## Finding the strain along [001] under uniaxial stress that gives Y6ScGaN8 (C2/m) the required transverse strain

Target: a transverse strain of 0.25 % for Y6ScGaN8 (C2/m), within 0.02 %. Setting varied: strain along [001] under uniaxial stress. Method: PET-OMat-S+D3(BJ) in UPET 0.3.1. Only the settings -1, -0.5, +0.5 and +1 % can be used here, so any value in between has to be judged from these runs.

At +0.5 %, the result is -0.10 %.

At this point the result is too low. It is known that a crystal that is stretched in one direction usually shrinks across it. Following that, the next run uses -1 %, and the value there is 0.24 %. This is acceptably close to the target of 0.25 %, so the search is complete.